This entry finds the biaxial strain in the (100) plane at which the strain normal to the plane of ZrCu (Cmcm) reaches -3.7 %, within 0.4 %. Calculations with rev-vdW-DF2 in CP2K supply each value. Only the settings -3, -1.5, +1.5 and +3 % are available for this search.

The first run, at -3 %, gives 4.5 %. The value so far is too high. Since a crystal that is stretched in a plane usually gets thinner across it, the search moves to -1.5 %, which gives 2.0 %. The last two runs, joined by a straight line, point to about +1.9 %. The search takes +1.5 %, the nearest available, and obtains -1.8 %. A straight line through the last two runs reaches the target at about +3.0 %. The nearest available setting is +3 %, and it gives -3.6 %. This result is close enough to -3.7 %, and the search ends after four runs.

The runs above are summarized in the next table, in the order in which they took place.

\begin{tabular}{lr}
\hline
strain (\%) & normal strain (\%) \\
\hline
-3 & 4.5 \\
-1.5 & 2.0 \\
1.5 & -1.8 \\
3 & -3.6 \\
\hline
\end{tabular}